At which share of Si replaced by Sn does the formation energy of Si3GeO8 (Immm) come to -2.035 eV/atom, within 0.040 eV/atom? This was determined from PBE calculations in VASP. Within this study, runs can be made at 0, 33.3, 66.7 and 100 % and at no other setting.

The first run, at 66.7 %, gives -1.789 eV/atom. To establish a direction after this too-high value, we calculated at 0 %, obtaining -2.345 eV/atom.

The linear estimate from the last two runs is about 37 %. Choosing the nearest setting, 33.3 %, gives -2.021 eV/atom. Since this result is within the tolerance, no further runs were needed. In total, the search took three runs.

In the following table, the runs are collected in the order in which they were carried out.

| share replaced (%) | formation energy (eV/atom) |
|---|---|
| 66.7 | -1.789 |
| 0 | -2.345 |
| 33.3 | -2.021 |